Setting the biaxial strain in the (001) plane to obtain a given net spin moment per atom for La2MnCoSi2 (P-4m2)

For La2MnCoSi2 (P-4m2), we search for the biaxial strain in the (001) plane that gives a net spin moment per atom of 0.08 μB, within 0.01 μB, using PBE as implemented in Quantum ESPRESSO 7.5. We compute this quantity only at -1, 0, +1 and +2 %.

At 0 %, the calculation yields 0.15 μB.

Being too high, this result needs a second run to indicate the direction. At +2 %, we obtain 0.08 μB. The result meets the tolerance, and no further runs are needed.